A screen of crystals that contain magnesium by minimum optical phonon frequency

The question here is which of 13 crystals that contain magnesium reaches a minimum optical phonon frequency of 81.3 cm⁻¹, give or take 7.0 cm⁻¹. We calculated the minimum optical phonon frequency one candidate at a time, using PBEsol in VASP 6.6.1. Here are the bulk moduli of all the candidates, as found in earlier calculations.

<table>
<tr><th>candidate</th><th>structure</th><th>bulk modulus (GPa)</th></tr>
<tr><td>MgHgTe2</td><td>P3m1</td><td>39</td></tr>
<tr><td>MgAuSn</td><td>P6_3mc</td><td>66</td></tr>
<tr><td>Mg2HfTiO6</td><td>R3</td><td>163</td></tr>
<tr><td>MgNiAs</td><td>half-Heusler</td><td>103</td></tr>
<tr><td>Mg4HfN4</td><td>P-43m</td><td>137</td></tr>
<tr><td>Mg2Cu</td><td>antifluorite</td><td>49</td></tr>
<tr><td>MgAlSe2I</td><td>P2/m</td><td>34</td></tr>
<tr><td>Mg3Zn2CdSe6</td><td>P3m1</td><td>53</td></tr>
<tr><td>Sr2Mg3As2O2</td><td>I4/mmm</td><td>65</td></tr>
<tr><td>MgScS2I</td><td>I-4m2</td><td>53</td></tr>
<tr><td>MgCdAg2</td><td>Heusler</td><td>86</td></tr>
<tr><td>MgPbS2</td><td>R-3m</td><td>68</td></tr>
<tr><td>MgCd2SeS2</td><td>P3m1</td><td>56</td></tr>
</table>

To pick candidates, we used a trend from earlier results for crystals that contain magnesium. There, a higher bulk modulus mostly comes with a higher minimum optical phonon frequency.

1. First we calculated Mg3Zn2CdSe6: 22.8 cm⁻¹.
2. The result is too low. MgCdAg2, with a bulk modulus of 86 GPa, is a candidate with a higher bulk modulus, and it gives 93.7 cm⁻¹.
3. From a straight line through the last two results, the target lies at a bulk modulus of about 80 GPa. The nearest candidate left is MgPbS2, with 68 GPa, giving 85.0 cm⁻¹.

Since this is within the tolerance of the target, we can stop here.